For Ta2Nb2VN5 (C2/m), we look for the pressure that gives a lattice parameter a of 10.1591 Å within 0.0040 Å, using PBEsol calculations in VASP. We restrict the calculations to the settings 0, 3, 6 and 9 GPa, since the setup admits no others.

At 9 GPa, the first calculation yields 10.0724 Å. So far the value is too low. We know that pressure usually shortens the lattice parameters. The next run therefore uses 6 GPa and returns 10.1009 Å.

A straight line through the last two runs reaches the target at about −0.1 GPa. The nearest available setting is 0 GPa, and it gives 10.1607 Å. The result meets the target of 10.1591 Å within the tolerance, so the search stops here.